# Setting the minimum direct gap of Mg2ZnO3 (P-3m1) through the choice of biaxial strain in the (0001) plane

We seek the biaxial strain in the (0001) plane at which the minimum direct gap of Mg2ZnO3 (P-3m1) reaches 3.38 eV within 0.01 eV, using calculations with LDA in GPAW 26.7.0. Runs exist for 0, +1, +2 and +3 % and for no other setting.

We start at 0 %, which gives 3.46 eV.

With the first run at an end of the range and its value too high, the remaining candidates all lie on one side. +1 % comes next and yields 3.38 eV.

This lies within tolerance, so the search stops after two runs.